Crystals that contain nitrogen: locating a crystal by its effective hole mass

Question: which of 10 crystals that contain nitrogen has an effective hole mass of 0.529 mₑ, within 0.050 mₑ? Effective hole mass was calculated one candidate at a time with LAK in VASP. Before these calculations, all crystal structures were relaxed with PBE.

Each candidate already has a calculated minimum direct gap from earlier work. These are the values:

| candidate | structure | minimum direct gap (eV) |
|---|---|---|
| Sc2GaN3 | Immm | 2.358 |
| YScAl2N4 | Pmm2 | 1.609 |
| YInN2 | I4_1/amd | 1.980 |
| YAlN2 | I4_1/amd | 1.841 |
| AlGa5N6 | Cm | 2.886 |
| HfSi2GeN4O2 | P1 | 4.115 |
| Al2GaBN4 | Pm | 4.451 |
| YScAlN3 | P3m1 | 2.191 |
| ScAl2InN4 | I-4 | 3.477 |
| AlB3N4 | R3m | 4.995 |

Among crystals that contain nitrogen, a larger minimum direct gap has mostly gone with a larger effective hole mass in earlier results, so the search uses that. Starting with ScAl2InN4, the effective hole mass comes out as 1.626 mₑ. Too high. Moving to a smaller minimum direct gap, I ran YScAl2N4 (minimum direct gap 1.609 eV) and got 0.441 mₑ. A straight line through the last two results puts the target at a minimum direct gap of about 1.748 eV. The closest remaining candidate is YAlN2 (1.841 eV), which gives 0.462 mₑ. Fitting a line through the last two results gives a minimum direct gap of roughly 2.581 eV. Of the remaining crystals, Sc2GaN3 comes closest with 2.358 eV, and gives 0.480 mₑ. This crystal meets the target within the tolerance. Total: four runs.